### Crystals of space group Pm: search for a given Young's modulus

To find which of 10 crystals of space group Pm reaches a Young's modulus of 260.88 GPa within 4.00 GPa, we ran PET-OMat-S calculations in UPET 0.3.1, one candidate at a time. The volume per atom of each candidate was already known from earlier calculations and is listed below.

```
candidate	volume per atom (Å³)
ZnCd2HgSe2S2	26.580
NiPd2PtSi4	14.422
MgScGaSnN4	13.762
Ni2PdRuGe4	14.830
Mn3Fe2Ni4Pt3	12.009
Y4Sc2InBN8	14.146
AlIn3Sb3As	32.959
Ga4TeSeS2	27.073
Ni2SiGe	12.421
Al4Ga2Sb3As3	26.826
```

For crystals of space group Pm, earlier results indicated that the Young's modulus is mostly lower where the volume per atom is larger. The choice was guided by this. For Al4Ga2Sb3As3, the first candidate, the result was 80.04 GPa. This was too low, so a crystal with a smaller volume per atom came next: Mn3Fe2Ni4Pt3, whose volume per atom is 12.009 Å³. It gave 258.14 GPa. It was within the tolerance, so this crystal was the one sought and the search stopped.